At what biaxial strain in the (0001) plane does the volume per atom of TiTaC2 (R-3m) reach 10.391 Å³ within 0.010 Å³? Runs with PBEsol in VASP settle this. Calculations are available only at -0.5, 0, +0.5 and +1 %, so the answer must be chosen from these settings.

A first calculation at 0 % yields 10.463 Å³. Because stretching a crystal usually gives it more volume, a value that is too high calls for a move to -0.5 %. That setting gives 10.393 Å³. The target of 10.391 Å³ is thereby reached within the tolerance, after two runs in total.